Calculations with PBE+D3(BJ), run in VASP 6.6.1, are used here to find the biaxial strain in the (001) plane that brings the in-plane stress of TiMoTe4 (P2_1/m) to 1.750 GPa within 0.300 GPa. Runs are possible at -3, -1.5, +1.5 and +3 %, and at no other settings.

Starting at -1.5 %, the calculation gives -1.705 GPa.

It is well established that more stretching needs more tensile stress. Given that the current value is too low, +1.5 % is the natural next choice, and it yields 1.744 GPa.

With that, the target of 1.750 GPa is met within the tolerance after two runs.